The volume per atom of Pt3IrSi2Ge2 (Pm) should reach 15.62 Å³, within 0.03 Å³. The biaxial strain in the (010) plane needed for this is found by PBEsol calculations in VASP. The available settings are limited to -1.5, 0, +1.5 and +3 %.

The first run, at +1.5 %, gives 15.44 Å³. As the value is too low and stretching a crystal usually gives it more volume, the next run uses +3 %. The result is 15.60 Å³. This is within tolerance of the target, 15.62 Å³, and the search ends after two runs.